Biaxial strain in the (111) plane needed for a given minimum direct gap in ZnS (zinc blende)

Question: at which biaxial strain in the (111) plane does the minimum direct gap of ZnS (zinc blende) reach 2.201 eV, within 0.004 eV? Calculations with PBEsol+D3 in GPAW answer it. Runs are possible only at the following settings: -0.5, 0, +0.5 and +1 %.

The search starts at +0.5 %, which gives 2.139 eV.

The result falls short of the target. A second run, at 0 %, shows the direction and gives 2.201 eV. That is within the tolerance. The search stops here, after two runs.